### The transverse speed of sound of crystals of four elements: a screening

Among 12 crystals of four elements, we look for one that reaches a transverse speed of sound of 3.459 km/s, within 0.090 km/s, calculating each candidate with PBE in GPAW.

Earlier calculations give the volume per atom of each candidate, as the following table lists.

| candidate | volume per atom (Å³) |
|---|---|
| Ba2TiNbO6 (Fm-3m) | 13.553 |
| CsCdIF2 (Pmmm) | 27.741 |
| SrTi2SnO6 (Fm-3m) | 12.278 |
| HfTl2As2S6 (P-3) | 26.686 |
| BaCaSn2O6 (Fm-3m) | 13.961 |
| K2Ca2BiAs (P4mm) | 37.718 |
| La2TiPbO6 (R-3) | 15.391 |
| Al4SbAsP2 (Pmm2) | 23.618 |
| BaSrCd4As4 (C2/m) | 27.370 |
| Na2Li4CdCl8 (I4/mmm) | 21.026 |
| Zn2CdHgS4 (P3m1) | 23.198 |
| Ba2ZrSnO6 (P4/mmm) | 14.808 |

To choose among the candidates, the search uses what earlier results show for crystals of four elements, namely that a larger volume per atom mostly comes with a lower transverse speed of sound.

A first calculation for K2Ca2BiAs yields 1.731 km/s. Too low, so we pick a crystal with a smaller volume per atom, namely Al4SbAsP2 at 23.618 Å³. It yields 3.506 km/s. The crystal thus fulfils the condition, and the search ends after two runs.